Target: a uniaxial stress of -3.86 GPa for Si3GeC4 (P3m1), within 0.80 GPa. Setting: strain along [0001] under uniaxial stress. Method: PBEsol in VASP 6.6.1. Calculations are available only at -1.5, -0.75, +0.75 and +1.5 %.

At +0.75 %, the result is 3.84 GPa. The current result is too high. It is known that more stretching needs more tensile stress. The search therefore moves to -1.5 %, which gives -7.71 GPa. Drawing a straight line through the last two results points to about -0.75 %. At the nearest setting, -0.75 %, the result is -3.77 GPa. The result lies within the tolerance. The search ends after three runs.